We seek, among 10 crystals that contain titanium, a crystal whose band gap equals 1.79 eV to within 0.10 eV. Each candidate is computed in turn with WC in GPAW. Prior to these calculations, the geometries were relaxed using r2SCAN. The table below lists the known mean atomic mass of every candidate.

| candidate | structure | mean atomic mass (u) |
|---|---|---|
| Zr2TiGeO8 | Cm | 35.9 |
| TiTaAlC | P-6m2 | 67.0 |
| ZrTi5C2N2 | C2 | 38.3 |
| BaSrTi2O6 | P4mm | 41.7 |
| TiO2 | Pnma | 26.6 |
| TiNb2Si6 | C222 | 44.7 |
| Zr2TiMoSi8 | Amm2 | 45.9 |
| TiSnS4 | I-4 | 49.1 |
| SrTi2SnO6 | Amm2 | 39.8 |
| HfTi2VO8 | P-4m2 | 37.8 |

Among crystals that contain titanium, a higher mean atomic mass has mostly gone with a smaller band gap in earlier results. The choice of candidates follows this trend.

The calculation for TiNb2Si6 comes first and returns 0.00 eV. A lower mean atomic mass is needed, and TiO2 (26.6 u) is calculated next, returning 2.93 eV. Linear estimation from the latest pair suggests a mean atomic mass near 33.6 u, so Zr2TiGeO8 (35.9 u) is next, yielding 3.16 eV. The result for Zr2TiGeO8 moved away from the target, against the rule of thumb, so mean atomic mass is not the only factor. The search continues. Next is SrTi2SnO6, whose mean atomic mass of 39.8 u is higher. Its result is 1.72 eV. This identifies the crystal sought, which concludes the search.